Calculations with PBEsol in VASP 6.6.1 tell us at which biaxial strain in the (001) plane the electronic permittivity of LiZnPS4 (I-4) equals 5.05 within 0.01. The available runs use -4.5, -3, -1.5 and 0 %, and nothing lies in between.

The search begins at 0 %, which gives 5.03. The search starts at the end of the available range, but the value there is too low. As a result, every remaining candidate lies on one side, and −3 % comes next. It yields 5.13.

The runs at −3 % and 0 % enclose the target. A run at −1.5 %, in between, yields 5.08. No available setting meets the target of 5.05. The neighbouring settings −1.5 % and 0 % bracket it, yet both miss the tolerance. Of the two, 0 % comes closest at 5.03, and a linear interpolation places the target near −0.6 %.